**Tuning the band gap of Li3Sb (I4/mmm) by share of Sb replaced by As**

For Li3Sb (I4/mmm), we need the share of Sb replaced by As at which its band gap comes to 1.16 eV within 0.02 eV. We find it with PBEsol runs in FLEUR. Structural relaxation was done separately, with r2SCAN. Any run has to use one of 0, 33.3, 66.7 and 100 %.

Starting at 33.3 %, the calculation yields 0.75 eV. Since the result falls short and a single run cannot show the direction, we probe 100 %. The result is 1.15 eV. This lies within the tolerance of the target, so the search ends after two runs.